## Finding the biaxial strain in the (0001) plane that gives NbW3Te4S4 (P3m1) the wanted volume per atom

I want to find the biaxial strain in the (0001) plane at which NbW3Te4S4 (P3m1) has a volume per atom of 22.115 Å³, to within 0.060 Å³. The runs use r2SCAN+D3(BJ) in VASP 6.6.1. The setup allows runs at -1.2, 0, +1.2 and +2.4 %, with no settings in between or beyond these.

Starting at 0 %, the calculation gives 21.651 Å³.

The value so far is too low. Since stretching a crystal usually gives it more volume, the next run moves to +1.2 %, which gives 22.074 Å³. With this result inside the tolerance, the search is complete after two runs.